Here the task is to find the pressure that brings the band gap of InI (Cmcm) to 0.36 eV, with a tolerance of 0.03 eV. The runs are done with PBEsol in VASP. Runs are possible at 0, 1, 2, 3 and 4 GPa, and at no other settings.

The first run, at 0 GPa, gives 0.87 eV. My first run used a setting at one end of the range, and the value came out too high. That leaves settings on one side only, so I try 1 GPa next, which gives 0.70 eV. A linear estimate based on the last two runs points to about 3.0 GPa. At 3 GPa, the nearest available setting, the result is 0.46 eV. The linear estimate from the last two runs is about 3.8 GPa. The nearest setting I can use is 4 GPa, and there I obtain 0.36 eV. The result lies within the tolerance of the target, so I am done after four runs.